Which of 10 crystals of two elements has a mean nearest-neighbour distance of 2.622 Å within 0.030 Å? To answer this, candidates were calculated one after another using RPBE as implemented in SIESTA 5.4.2.

The candidates and their known mean atomic mass are as follows.

```
candidate          mean atomic mass (u)
ScB2 (P6/mmm)                      22.2
LiAg2 (P-62m)                      74.2
Li3As (P6_3/mmc)                   23.9
Co3S4 (Fd-3m)                      43.6
Nb7Ni6 (R-3m)                      77.1
Zr2Au (I4/mmm)                    126.5
CoW (Pmma)                        121.4
GaAs (wurtzite)                    72.3
CrAu4 (I4/m)                      168.0
TiC (zinc blende)                  29.9
```

Among crystals of two elements, a higher mean atomic mass has in earlier results mostly gone with a larger mean nearest-neighbour distance. The selection of candidates was guided accordingly. The first calculation, for ScB2, yields a mean nearest-neighbour distance of 2.063 Å. Since the result is too low, a candidate with a higher mean atomic mass was selected, namely CoW (121.4 u), which gives 2.619 Å. This crystal is therefore the one sought, and the search ends here.